**Si3GeO8 (Immm): finding the biaxial strain in the (001) plane that gives the wanted band gap**

The question here is which biaxial strain in the (001) plane gives Si3GeO8 (Immm) a band gap of 3.359 eV, within 0.020 eV. I calculated it with PBEsol in Quantum ESPRESSO. I have 0, +0.75, +1.5 and +2.25 % to choose from when setting up runs, and nothing in between.

I began with 0 % and got 3.820 eV. The next run uses +1.5 % and gives 3.514 eV. I chose it because the first run, made at the extreme setting, gave a result that was too high, so only settings on one side were left. A straight line through the last two runs reaches the target at about +2.26 %. The nearest setting available is +2.25 %, which gives 3.352 eV. That is close enough to 3.359 eV, so I ended the search here.